Which of the 13 crystals that contain oxygen reaches a band gap of 5.9 eV, within 0.2 eV? To answer this, MS2 calculations in GPAW 26.7.0 are run for one candidate at a time. Relaxation of the crystal structures had been done beforehand with PBEsol. Known in advance, the mean atomic mass of the candidates is shown below.

\begin{tabular}{lr}
\hline
candidate & mean atomic mass (u) \\
\hline
Ca2TiSnO6 (P4/mmm) & 34 \\
SiGeO4 (C2) & 27 \\
LiBO2 (P2\_1/c) & 12 \\
HfMoO4 (Pc) & 56 \\
SiGeO4 (Pmmm) & 27 \\
LuGaO3 (P6\_3/mmc) & 59 \\
SiO2 (P6\_222) & 20 \\
SrBi2O6 (P-31m) & 67 \\
LuMgAlO4 (I4mm) & 41 \\
BaPbS2O6 (P2\_1/m) & 50 \\
SrO (NiAs type) & 52 \\
TiO2 (fluorite) & 27 \\
Al2O3 (R-3c) & 20 \\
\hline
\end{tabular}

Earlier results for crystals that contain oxygen show that those with a higher mean atomic mass mostly have a smaller band gap, and this guides the choice. The first candidate is HfMoO4, with a band gap of 0.0 eV. Too low. Next comes LiBO2, whose mean atomic mass is lower, at 12 u, and its result is 6.0 eV. Here the search stops, since this crystal meets the target within the tolerance.